### Search for a given Young's modulus among crystals of space group Pc

The question addressed here is which of 9 crystals of space group Pc has a Young's modulus of 268.47 GPa, within 8.00 GPa. The Young's modulus is calculated for one candidate at a time with PET-OMat-S in UPET.

Earlier calculations provide the volume per atom of each candidate, as listed in the following table.

\begin{tabular}{lr}
\hline
candidate & volume per atom (Å³) \\
\hline
HfVO4 & 10.91 \\
ZrWO4 & 11.83 \\
TiVO4 & 10.54 \\
CoNiRhRu & 12.60 \\
ZnSiSbAs & 25.12 \\
CsRbBr8 & 41.45 \\
Fe3CoB4 & 7.94 \\
ZrVO4 & 11.09 \\
Al3Ga3Sb4As2 & 27.96 \\
\hline
\end{tabular}

In crystals of space group Pc, a larger volume per atom has usually been associated with a lower Young's modulus. This observation, limited to crystals of space group Pc, guides the order in which candidates are examined.

For Al3Ga3Sb4As2, the first candidate, the Young's modulus is found to be 75.91 GPa. This result is too low, so a crystal with a smaller volume per atom is taken next: Fe3CoB4, whose volume per atom is 7.94 Å³. It gives 338.66 GPa. A linear estimate based on the last two calculations gives a volume per atom of approximately 13.29 Å³. The search continues with CoNiRhRu, whose volume per atom of 12.60 Å³ is the nearest available, and obtains 272.73 GPa. Accordingly, this is the crystal sought, and no further candidates need to be examined.